The search seeks, among 10 crystals of two elements, one with a maximum zone-centre phonon frequency without LO shift of 270.28 cm⁻¹ to within 10.00 cm⁻¹, calculating each candidate in turn with LDA in VASP 6.6.1.

Known values of mean atomic mass for the candidates are as follows.

| candidate | mean atomic mass (u) |
|---|---|
| InN (zinc blende) | 64 |
| SiGe (P6_3mc) | 50 |
| HgTe (zinc blende) | 164 |
| NbGe (rock salt) | 83 |
| HgSe (zinc blende) | 140 |
| NbCu (CsCl type) | 78 |
| Cu2Mo (P6/mmm) | 74 |
| Si5Ge3 (Cm) | 45 |
| SnO (P4/nmm) | 67 |
| Zr2Cu (I4/mmm) | 82 |

For crystals of two elements, earlier results indicate that the maximum zone-centre phonon frequency without LO shift mostly falls as the mean atomic mass rises: a higher mean atomic mass usually means a lower maximum zone-centre phonon frequency without LO shift. This informs the selection.

1. SiGe is taken first and gives 410.98 cm⁻¹.
2. To lower the result, NbGe, with a higher mean atomic mass of 83 u, is calculated next: 272.78 cm⁻¹.

The search ends here, as this crystal fulfils the requirement.